### Screening crystals that contain titanium by volume per atom

Among 12 crystals that contain titanium, the aim was a volume per atom of 11.0 Å³ to within 0.2 Å³. Each candidate was calculated in turn with PBE+U in VASP 6.6.1. The known mean atomic mass of all candidates is given below.

| candidate | structure | mean atomic mass (u) |
|---|---|---|
| Sr3Ti4V2O15 | P1 | 33.17 |
| PbTiO3 | Amm2 | 60.61 |
| TiSi3O8 | Cmmm | 21.68 |
| Ti8CrAg2O19 | C2/m | 31.82 |
| K6TiV2F18 | P-3m1 | 26.90 |
| BaTiSO2 | P4/mmm | 49.85 |
| MgTi2FeO6 | P1 | 27.19 |
| Ti2Mn2ZnO8 | Cmce | 30.69 |
| La4TiCr2O12 | R-3 | 47.34 |
| NaGdTiO4 | Pbcm | 41.73 |
| LiTiCrO4 | Imma | 24.40 |
| TiTaPb2O6 | P4/mmm | 73.92 |

Earlier results for crystals that contain titanium showed that those with a higher mean atomic mass mostly had a larger volume per atom, and this guided the choice. The search began with K6TiV2F18, at 18.2 Å³. This was too high, so the next candidate had a lower mean atomic mass: TiSi3O8, at 21.68 u. It gave 8.8 Å³. Following a straight line through the last two points to a mean atomic mass of about 22.90 u, we chose LiTiCrO4 (24.40 u). The result was 10.7 Å³. The results from three runs and the search rule narrowed the mean atomic mass of the wanted crystal to between 24.40 u and 26.90 u. No untried candidate fell inside those bounds, so the search ended without a find. The closest value obtained was 10.7 Å³, for LiTiCrO4.